# Determination of the strain along [010] under uniaxial stress at which Li5PS4Cl2 (Amm2) attains a target band gap

The aim is to find the strain along [010] under uniaxial stress at which the band gap of Li5PS4Cl2 (Amm2) equals 3.73 eV to within 0.01 eV. Calculations were performed with HSE06@PBE in GPAW 26.7.0. Atomic positions and cell parameters were taken from earlier relaxations with PBEsol. Within this data set, the setting takes the values -4.5, -3, -1.5 and 0 % only.

The search starts at −4.5 %, with a result of 3.59 eV. An end setting was used first and its value is too low. Only one side is left to search, and −1.5 % comes next, with 3.73 eV. This is within the tolerance, and the search ends after two runs.